**A crystal with the wanted density among crystals of two elements**

The question was which of these 11 crystals of two elements has a density of 7.013 g/cm³, give or take 0.400 g/cm³. I ran the candidates one by one with LAK in VASP. These are the known mean atomic masses of the candidates:

```
candidate           mean atomic mass (u)
ScTi5 (P-62m)                       47.4
Al3Cu (P4/mmm)                      36.1
RuO2 (rutile)                       44.4
B4C (R-3m)                          11.1
ZrGa3 (Cu3Au type)                  75.1
NbGe2 (P6_222)                      79.4
Pt2Sn (I4/mmm)                     169.6
VAu (P4/nmm)                       124.0
SiGe3 (P3m1)                        61.5
Ge5C (P3m1)                         62.5
SrCl2 (fluorite)                    52.8
```

Among crystals of two elements, a higher mean atomic mass mostly goes with a higher density. That guides the choice here.

1. Ge5C came first, with a result of 5.101 g/cm³.
2. The value was too low, so the next candidate needed a higher mean atomic mass. NbGe2 has 79.4 u. Its result was 7.857 g/cm³.
3. From the last two results, a linear estimate suggests a mean atomic mass of about 74.2 u. So I ran ZrGa3, whose mean atomic mass of 75.1 u is closest. That gave 6.982 g/cm³.

This one fits, so I stopped here.